Which biaxial strain in the (001) plane brings the density of TaNb2 (Fmmm) to 11.301 g/cm³? We accept results within 0.008 g/cm³. Each run is done with UPET 0.3.1 at the PET-MAD-S 1.6 level. Only the settings -2.4, -1.6, -0.8 and 0 % are available for runs.

Starting point: 0 %. This gives 11.132 g/cm³. The last result is too low. The relevant physics is that stretching a crystal usually lowers its density. −0.8 % lies on the side this suggests. Its result is 11.175 g/cm³. The last change helped but did not reach the target. We go further, to −2.4 %, and get 11.302 g/cm³. The result falls within the tolerance. The search is done, with three runs in total.

Here is the full list of runs. The order is the order in which they were made.

```
strain (%)  density (g/cm³)
0                    11.132
−0.8                 11.175
−2.4                 11.302
```